## Choosing the strain along [1-100] under uniaxial stress for HfSeS (R3m) to reach a set density

This search looks for the strain along [1-100] under uniaxial stress that brings the density of HfSeS (R3m) to 6.978 g/cm³, with a tolerance of 0.008 g/cm³, using PBE+D3(BJ) calculations run in VASP 6.6.1. We were able to run the calculations at -2.4, -1.2, 0, +1.2 and +2.4 %, and at no other settings.

A first calculation at 0 % gives a value of 7.026 g/cm³. Because stretching a crystal usually lowers its density, a result that is too high tells us which side of the range to try next. We therefore choose +2.4 % and obtain 6.944 g/cm³.

From a straight line through the latest two values, the target falls at roughly +1.4 %. Running the nearest setting, +1.2 %, gives 6.982 g/cm³. Since this matches the target of 6.978 g/cm³ within the tolerance, no further runs are needed.

The complete set of runs, in order of execution, is given in the table that follows.

| strain (%) | density (g/cm³) |
|---|---|
| 0 | 7.026 |
| 2.4 | 6.944 |
| 1.2 | 6.982 |